We looked for the biaxial strain in the (001) plane that brings the volume per atom of YTaO4 (P2_1) to 11.732 Å³, with a tolerance of 0.030 Å³, using PET-OMat-S+D3(BJ) in UPET. The runs were limited to -2, -1, 0, +1 and +2 %, so no other settings were available to us.

The first run, at 0 %, gives 11.872 Å³. So far the value is too high. We know that stretching a crystal usually gives it more volume, so the next step was -1 %, which gave 11.745 Å³. We stopped here, since this result is within the tolerance. In total the search took two runs.